Calculations with PBEsol in VASP were used to find the strain along [010] under uniaxial stress that brings the mean nearest-neighbour distance of TiPtSi2 (Pmmm) to 2.588 Å within 0.002 Å. The computed settings are restricted to -3, -2, -1 and 0 %.

The search starts at 0 %, with a result of 2.599 Å. It is known that stretching a crystal usually moves its atoms apart. As the value so far is too high, the next run used −2 % and yielded 2.576 Å. The last two results, connected by a straight line, meet the target at about −1.0 %. At −1 %, the closest available setting, the result is 2.587 Å. This meets the target within the tolerance, so the search terminates.